Using HSE06 in the unnamed plane-wave code, the volume per atom is calculated for candidates from a set of 10 crystals that contain iron, one after another, until one reaches 19.73 Å³ within 0.30 Å³. The table lists each candidate together with its mean atomic mass, which is already known.

\begin{tabular}{lrr}
\hline
candidate & structure & mean atomic mass (u) \\
\hline
Al2InFe3Co6 & Immm & 57.5 \\
FeAg2GeSe4 & Pmn2\_1 & 82.5 \\
InFe2Pb & Imm2 & 108.4 \\
BiFeO3 & R3c & 62.6 \\
FeSb & P6/mmm & 88.8 \\
Fe2PtPb & F-43m & 128.5 \\
Fe2CoGe & F-43m & 60.8 \\
FeCoRuGe & F-43m & 72.1 \\
Ba2Fe2Se2OF2 & I4/mmm & 66.5 \\
V2FeMo & Heusler & 63.4 \\
\hline
\end{tabular}

Among crystals that contain iron, a higher mean atomic mass has mostly gone with a larger volume per atom in earlier results, and the search makes use of this.

The calculation for FeCoRuGe, the first candidate, gives 12.62 Å³.

Since the result is below the target, a crystal with a higher mean atomic mass is chosen next. This is InFe2Pb, whose mean atomic mass is 108.4 u, and its result is 20.25 Å³.

Since the result is above the target, a crystal with a lower mean atomic mass is chosen next. This is FeSb, whose mean atomic mass is 88.8 u, and its result is 19.80 Å³.

Since this result is within the tolerance of the target value, the search among the candidates is complete.